For SrSe (rock salt), the volume per atom should come to 30.343 Å³, within 0.060 Å³, and the task is to find the strain along [001] under uniaxial stress that does this. Calculations are made with PBE+D3(BJ) in CP2K 2026.2. The setup allows runs at -2.4, -1.2, 0, +1.2 and +2.4 %, with no settings in between or beyond these.

The first run, at 0 %, gives 30.192 Å³. The value so far is too low. Since stretching a crystal usually gives it more volume, the next run moves to +2.4 %, which gives 30.758 Å³. A straight line through the last two runs reaches the target at about +0.6 %. The nearest available setting is +1.2 %, which gives 30.475 Å³. No setting reaches the target of 30.343 Å³ within the tolerance. The neighbouring settings 0 % and +1.2 % give results on either side of it, but neither is close enough. The closest is +1.2 %, with 30.475 Å³. A straight line between the two results reaches the target at about +0.6 %.